The search covers 15 crystals that contain strontium, looking for a volume per atom of 29.59 Å³ give or take 0.70 Å³. Each candidate is calculated in turn, with PET-MAD-S 1.6 in UPET.

Each candidate's mean atomic mass is known beforehand. The values are as follows.

| candidate | mean atomic mass (u) |
|---|---|
| SrCaCu2Sb2 (P-3m1) | 83.1 |
| Sr6SnPbO2 (Fm-3m) | 88.4 |
| Sr2PtTeO6 (I4/m) | 59.4 |
| SrZnF4 (P4/mmm) | 38.2 |
| SrCdF4 (P4/nmm) | 46.0 |
| SrTiSnPbO6 (R3m) | 55.7 |
| Na2SrPbS4 (I-42m) | 58.6 |
| SrSnSe2 (R-3m) | 91.1 |
| SrCd2As2 (P-3m1) | 92.5 |
| SrLa4HgSe8 (I-4) | 105.4 |
| SrCuAgSi (R3m) | 71.8 |
| SrZrSb2 (R-3m) | 105.6 |
| Sr3WO6 (Fm-3m) | 54.3 |
| Ba2SrSO6 (Fm-3m) | 49.0 |
| SrMgF4 (P4/nmm) | 31.3 |

In earlier results for crystals that contain strontium, the volume per atom was mostly larger where the mean atomic mass was higher. This rule, limited to crystals that contain strontium, informs the selection. The search starts with SrCuAgSi, whose volume per atom comes out at 21.43 Å³. Too low. The next candidate should have a higher mean atomic mass, so SrLa4HgSe8 (105.4 u) is tried. It gives 27.21 Å³. That is too low, so next comes a crystal with a higher mean atomic mass: SrZrSb2, at 105.6 u. It gives 30.28 Å³. That result meets the target of 29.59 Å³, and the search stops after three runs.